## Which of the crystals of space group P3m1 reaches a wanted effective hole mass

Using PW91 in PySCF, I calculate the effective hole mass of 12 crystals of space group P3m1 one at a time until one gives 0.238 mₑ within 0.020 mₑ. The crystal structures had been relaxed with PBEsol before these calculations.

I list below the minimum direct gap of each candidate, as known from earlier calculations.

| candidate | minimum direct gap (eV) |
|---|---|
| TiSi2C3 | 1.18 |
| Zn2SeS | 1.45 |
| ZnCdSe2 | 0.73 |
| CdZnS2 | 1.41 |
| Si5SnC6 | 2.56 |
| Zn3CdS4 | 1.61 |
| Al3SbAs2 | 0.74 |
| CdSiCS | 0.88 |
| Al2SbAs | 0.34 |
| SiSnC2 | 2.30 |
| Si3PbC4 | 1.70 |
| YGaP2 | 1.14 |

I chose candidates with this in mind: among crystals of space group P3m1, earlier results show that the effective hole mass is mostly larger where the minimum direct gap is larger.

For YGaP2, the first candidate, I get 1.269 mₑ. The result is too high. I move to a smaller minimum direct gap and try ZnCdSe2 (0.73 eV), which gives 0.214 mₑ. The last two results, joined by a straight line, suggest a minimum direct gap of about 0.74 eV. I take Al3SbAs2 (0.74 eV) as the nearest candidate left and get 0.236 mₑ. This is the crystal I was looking for.